## Crystals that contain lithium with a chosen formation energy

Which of these 12 crystals that contain lithium has a formation energy of −2.099 eV/atom, within 0.080 eV/atom? Each candidate is calculated in turn, with MACE-MPA-0 in MACE. Known beforehand: the mean atomic mass of every candidate.

\begin{tabular}{lrr}
\hline
candidate & structure & mean atomic mass (u) \\
\hline
LiCu2P2 & I4/mmm & 39.20 \\
Na3LiCl4 & P-43m & 27.21 \\
LiAg3Cl4 & C2/m & 59.04 \\
LiNb2AgO6 & R3 & 39.66 \\
LiNbS3 & R3c & 39.21 \\
LiTi2O4 & Imm2 & 23.81 \\
LiZn2Ir & Heusler & 82.48 \\
Li4Cd2SiGeO8 & Pm & 30.08 \\
NaLi2CuO2 & I4mm & 22.07 \\
Li9Sb2As & Immm & 31.74 \\
LiAlTe2 & I-42d & 72.28 \\
Li5ZrAs2N & P4/mmm & 32.20 \\
\hline
\end{tabular}

The choice rests on earlier results for crystals that contain lithium. In these, the mean atomic mass and the formation energy mostly rise together. LiNbS3 is calculated first. It gives −0.883 eV/atom. The result is above the target. So the next pick is LiTi2O4, with a lower mean atomic mass of 23.81 u. It gives −2.954 eV/atom. A straight line through the last two results puts the target at a mean atomic mass of about 30.17 u. Of the candidates left, Li4Cd2SiGeO8 comes nearest, at 30.08 u. It gives −2.114 eV/atom. This crystal matches the target −2.099 eV/atom. The search stops after three runs.